# Screening crystals that contain cobalt for a target transverse speed of sound

One candidate at a time, PET-OMat-S calculations in UPET give the transverse speed of sound of 11 crystals that contain cobalt, until one reaches 2.44 km/s within 0.06 km/s.

Earlier calculations provide the volume per atom for the candidates as follows.

| candidate | volume per atom (Å³) |
|---|---|
| CoRu3Si3Ge (Pm) | 13.56 |
| Co2Rh (C2/m) | 12.07 |
| VCoSi (half-Heusler) | 13.27 |
| ZrCo2WO8 (Amm2) | 13.68 |
| TaCo2Rh (P4/mmm) | 12.99 |
| SrCo2 (cubic Laves) | 17.31 |
| Th3Co3SnPb2 (Amm2) | 21.98 |
| MgCoO2 (R3m) | 12.29 |
| SrCoGe2O6 (C2/c) | 13.06 |
| FeCoPt2 (Pmm2) | 13.35 |
| K2InCoF6 (Fm-3m) | 16.29 |

Among crystals that contain cobalt, a larger volume per atom mostly goes with a lower transverse speed of sound, according to earlier results. This guides the choice of candidates.

The search starts with Th3Co3SnPb2, which gives 1.88 km/s.

Since the value is below the target, a crystal with a smaller volume per atom is chosen next. This is K2InCoF6, at 16.29 Å³, and it gives 2.44 km/s.

The result is close enough to the target, and the search stops at this crystal.